The aim is to find the share of Si replaced by Ge that brings the volume per atom of Ca3SiO (Imma) to 20.465 Å³, within a tolerance of 0.008 Å³. The calculations are carried out with PBEsol in VASP. Calculations could be carried out only at the following settings: 0, 25, 50, 75 and 100 %.

At 50 %, the result was 20.427 Å³. The value falls short of the target, and one run alone does not indicate the direction. A second run at 100 % gave 20.497 Å³.

According to a linear estimate based on the last two runs, the target lies at about 77 %. The nearest possible setting is 75 %, and it gave 20.467 Å³. The result agrees with the target of 20.465 Å³ within the tolerance, so no further runs are needed. The search took three runs.